**Picking a crystal by its minimum direct gap from crystals that contain tin**

Which of these 11 crystals that contain tin has a minimum direct gap of 1.757 eV, within 0.100 eV? We calculate the minimum direct gap for one candidate at a time, using rSCAN in VASP. Before these calculations, the crystal structures had been relaxed with a different method, r2SCAN. We already have the mean atomic mass for all candidates, as listed here:

```
candidate   structure  mean atomic mass (u)
Si4GeSn3        P-43m                  67.6
SnO2           rutile                  50.2
Si2SnN4        P2_1/m                  33.0
TiPtSn2Se8       C2/m                  92.7
Sr2SnPbO6      P4/mmm                  59.7
Si3Sn             R3m                  50.7
Sr2TiSnO6        Pmm2                  43.8
SnO2             Pbcn                  50.2
SrCaSn2O6      P4/mmm                  46.1
Si14GeSn        P-4m2                  36.5
Si3SnO8         P-4m2                  27.6
```

Earlier results for crystals that contain tin show that those with a higher mean atomic mass mostly have a smaller minimum direct gap. We use this to guide our choice.

We start with SrCaSn2O6. Its minimum direct gap comes out as 3.334 eV.

Since the result is too high, the next candidate should have a higher mean atomic mass. We take Si4GeSn3 (67.6 u) and get 0.671 eV.

The linear estimate from the last two results is a mean atomic mass of about 58.8 u. Among those left, Sr2SnPbO6 is nearest at 59.7 u, and its result is 1.082 eV.

Since the result is too low, the next candidate should have a lower mean atomic mass. We take Si3Sn (50.7 u) and get 0.605 eV.

The value for Si3Sn went the wrong way, even though its mean atomic mass suggested otherwise. So the mean atomic mass is not all that counts, and we continue. To bring the value up, we go to a crystal with a lower mean atomic mass: SnO2 (rutile), at 50.2 u. This gives 1.760 eV.

So this is the crystal we were looking for, and the search stops here after five runs.